Which of 15 films that contain silicon has an ionisation energy of 4.49 eV, within 0.10 eV? I calculate the ionisation energy one candidate at a time with PBEsol in VASP.

Earlier calculations give the band gap of each candidate:

```
candidate        crystal structure                               film  band gap (eV)
GaSiO3(11-20)                P-31m                              7.0 Å            3.2
AlGaSi2O7(001)                   –             9 Å, Ga at the surface            4.0
In2SiSnO7(010)                  Cm                              8.9 Å            2.1
CsRbSiI5Br(010)               Imm2                              7.9 Å            0.7
LiSi2N3(110)                Cmc2_1                             13.8 Å            3.7
ZnSi2SnO6(001)                C2/c                              7.7 Å            2.8
Si3SnCl(100)                     –  13 Å, H-capped, Cl at the surface            0.7
HfSiC2(11-20)               P6_3mc                              8.4 Å            0.5
HfSiO4(100)                 Pmn2_1                              7.5 Å            3.4
Si2N2O(110)                 Cmc2_1                             18.8 Å            3.8
Si3Ge2(110)                   C2/m                    7.7 Å, H-capped            1.4
Si2Ge5C(11-20)                P3m1                              3.8 Å            0.6
SiGe3Sn2(11-20)               P3m1                    8.4 Å, H-capped            0.9
SrAl2Si2(11-20)              P-3m1                              4.2 Å            0.7
Cu2SiS3(110)                Cmc2_1                              5.4 Å            0.7
```

Among films that contain silicon, a larger band gap has mostly gone with a higher ionisation energy in earlier results. This guides which candidate I try next. Starting with LiSi2N3(110), I obtain 5.60 eV. The result is above the target. Next is In2SiSnO7(010), whose band gap is smaller at 2.1 eV. It gives 7.05 eV. The result of In2SiSnO7(010) moved away from the target, against the rule of thumb, so the band gap is not all that counts. With the result too high, a smaller band gap was called for, and HfSiC2(11-20) (0.5 eV) came next, giving 3.68 eV. A straight line through the last two results puts the target at a band gap of about 0.9 eV. Of those left, SiGe3Sn2(11-20) comes nearest (0.9 eV), and it gives 4.52 eV. It matches the target of 4.49 eV, and I stop after four runs.